Searching crystals that contain bismuth for a target formation energy

This search looks for a formation energy of −2.0660 eV/atom, within 0.0900 eV/atom, among 10 crystals that contain bismuth, calculating one candidate at a time with r2SCAN in the unnamed plane-wave code. The mean nearest-neighbour distance of every candidate is known from earlier calculations:

| candidate | structure | mean nearest-neighbour distance (Å) |
|---|---|---|
| InBi | R-3m | 3.4476 |
| Sc2BiSbS4 | C2 | 2.5924 |
| ZnCdSi2Bi4 | I-4 | 2.7261 |
| AlGa2BiO6 | Cm | 1.9063 |
| LaAl2BiO6 | R32 | 2.0122 |
| Ni3Sn3Bi | Cm | 2.6075 |
| Mg2Bi3SbO12 | Cmm2 | 2.0432 |
| TaNbBi2O10 | Pm | 1.9451 |
| AlGa3Bi2As2 | Cmm2 | 2.5596 |
| VFeBi | half-Heusler | 2.5508 |

Within crystals that contain bismuth, earlier results indicate that the formation energy is mostly higher where the mean nearest-neighbour distance is larger. This guides which candidate comes next.

First calculated is VFeBi: 0.3412 eV/atom. This is too high, so the next candidate has a smaller mean nearest-neighbour distance: AlGa2BiO6, at 1.9063 Å. It gives −2.0305 eV/atom. The search ends here. This crystal meets the target of −2.0660 eV/atom.